The question addressed here is which biaxial strain in the (001) plane brings the effective electron mass of Li2CN2 (I4/mmm) to 0.77 mₑ, to within 0.01 mₑ, and it is answered by a series of PBEsol calculations with Quantum ESPRESSO 7.5. Only the settings -3, -1.5, 0, +1.5 and +3 % are admissible in the runs, which means that the search proceeds over these values alone.

The search opens with a run at 0 %, which gives 0.74 mₑ. The result lies below the target. One run alone does not reveal the direction in which to move, so we try -3 % next and obtain 0.69 mₑ. A linear estimate based on the two latest runs puts the target near +1.8 %. Running at +1.5 %, the nearest available setting, we obtain 0.77 mₑ. This lies within the tolerance around the target of 0.77 mₑ, so the search ends here after three runs.